This record follows a search through 9 crystals with the Heusler structure for a maximum atomic spin moment of 3.7 μB, within 0.1 μB. Each candidate is calculated in turn with PBEsol, using ABINIT 10.8.3.

For each candidate, the density of states near the Fermi level from earlier calculations is as follows.

```
candidate  DOS within 0.2 eV of the Fermi level (states/eV per atom)
ZnCo2Ge                                                        0.648
MnRh2Sn                                                        0.501
HfVFe2                                                         0.946
MnNi2Sn                                                        0.653
AlCo2Ru                                                        0.752
MnAg2Sn                                                        0.334
Co2MoGe                                                        1.718
MnCo2Si                                                        0.304
VBeFe2                                                         0.819
```

The choice is guided by what earlier results show for crystals with the Heusler structure: where the density of states near the Fermi level is higher, the maximum atomic spin moment is mostly smaller. First we calculate MnNi2Sn, which gives 3.4 μB. Too low. Moving to a lower density of states near the Fermi level, the search takes MnRh2Sn, at 0.501 states/eV per atom, which returns 3.6 μB. This is the crystal we were looking for, and the search ends here.